### Films that contain aluminium screened by band gap

With PBE in GPAW, 13 films that contain aluminium are calculated one at a time until a band gap within 0.07 eV of 0.86 eV is found.

The candidates and their mean nearest-neighbour distance, as obtained in earlier calculations, are set out below.

| candidate | crystal structure | film | mean nearest-neighbour distance (Å) |
|---|---|---|---|
| ScAlN2(110) | P4/mmm | 4.3 Å | 2.0552 |
| Al3NiRu(110) | I4mm | 6.5 Å | 2.5020 |
| AlP(10-10) | wurtzite | 16.7 Å | 2.3555 |
| AlInAs2(11-20) | R3m | 6.3 Å | 2.5164 |
| Al3Ru2(001) | I4/mmm | 14.4 Å | 2.5425 |
| Al2Co3(0001) | – | 10 Å, Al at the surface | 2.4779 |
| Al2GaSbAs2(010) | Cm | 6.3 Å | 2.5101 |
| Al5Ni(100) | C2/m | 20.0 Å | 2.6189 |
| Al2Ga3As5(100) | Imm2 | 6.1 Å | 2.4781 |
| AlIn2Sb3(100) | I-4m2 | 6.9 Å | 2.7816 |
| Sc2AlInN4(010) | C2/m | 6.4 Å | 2.0205 |
| TiAlAgRu(110) | F-43m | 6.6 Å | 2.6296 |
| AlPO4(001) | P2_1 | 9.0 Å | 1.5780 |

Earlier work on films that contain aluminium shows that a larger mean nearest-neighbour distance is mostly found together with a smaller band gap, and this is used to direct the search. The calculation of AlPO4(001), as first candidate, yields 3.80 eV. This is too high, so a crystal with a larger mean nearest-neighbour distance is taken next: Al2Co3(0001), with 2.4779 Å. It gives 0.00 eV. A straight line through the last two results puts the target at a mean nearest-neighbour distance of about 2.2742 Å. Of the remaining candidates, AlP(10-10) (2.3555 Å) comes nearest, and it gives 1.82 eV. No crystal was found to meet the target of 0.86 eV. According to the rule governing the search and the values obtained so far, the required mean nearest-neighbour distance lies between 2.3555 Å and 2.4779 Å, and none of the untried candidates lies within that span. Closest recorded value: 0.00 eV, for Al2Co3(0001).